Matching a target density of states near the Fermi level within crystals of space group Pmm2 that contain oxygen

From 8 crystals of space group Pmm2 that contain oxygen, find one with a density of states near the Fermi level of 0.50 states/eV per atom, to within 0.01 states/eV per atom. Candidates are calculated singly with PBEsol in GPAW 26.7.0.

Known mean nearest-neighbour distances of the candidates, from earlier calculations, are listed below.

| candidate | mean nearest-neighbour distance (Å) |
|---|---|
| TiTlSeO | 2.3111 |
| ZrNbGe2O6 | 1.9783 |
| InCuTeO | 2.2326 |
| TiHClO | 1.6423 |
| KTiSeO | 2.2385 |
| BaVSO2 | 2.1254 |
| ZrNbPb2O6 | 2.0975 |
| Ba2VFeO6 | 2.0422 |

Earlier results for crystals of space group Pmm2 that contain oxygen show that those with a larger mean nearest-neighbour distance mostly have a higher density of states near the Fermi level. This guides the choice of the next candidate. The search begins with TiTlSeO, which gives 0.56 states/eV per atom. To bring the value down, InCuTeO is taken next, since its mean nearest-neighbour distance is smaller (2.2326 Å). The result is 0.31 states/eV per atom. Next comes KTiSeO, whose mean nearest-neighbour distance of 2.2385 Å is nearest to 2.2923 Å, where a straight line through the last two results reaches the target. It gives 0.53 states/eV per atom. Answer: none of the remaining candidates. To reach the target of 0.50 states/eV per atom, the wanted crystal would need a mean nearest-neighbour distance from 2.2326 Å to 2.2385 Å, judging by the results so far and the rule used in the search. No untried candidate lies in that range. The nearest result came from KTiSeO, at 0.53 states/eV per atom.